A crystal with a band gap of 4.837 eV, to within 0.100 eV, is to be found among 10 crystals that contain magnesium. Each candidate is calculated in turn with HSE06@PBE in GPAW. The crystal structures had been relaxed with PBEsol before these calculations. The following table gives the known mean atomic mass of each candidate.

```
candidate           mean atomic mass (u)
Mg4SiSnO8 (F-43m)                   26.6
MgCdGeSnO6 (R3)                     42.4
SrMgO2 (P4/mmm)                     36.0
Mg2Zn3Te5 (Imm2)                    88.3
CaMgC2N4 (C2/m)                     18.1
MgZn3Se4 (Cm)                       67.0
MgZn3O4 (Pm)                        35.6
MgZr2O5 (Cmcm)                      35.8
BaSrMgTeO6 (F-43m)                  47.3
MgZn8SnO10 (P-4)                    41.3
```

A trend known from earlier results for crystals that contain magnesium was used: a higher mean atomic mass mostly goes with a smaller band gap.

First, SrMgO2 is calculated, giving a band gap of 3.516 eV. The last value lies below the target. Moving to a lower mean atomic mass, CaMgC2N4 (18.1 u) is calculated, and 4.887 eV is obtained. The target 4.837 eV is thereby met, so this crystal was taken as the one looked for.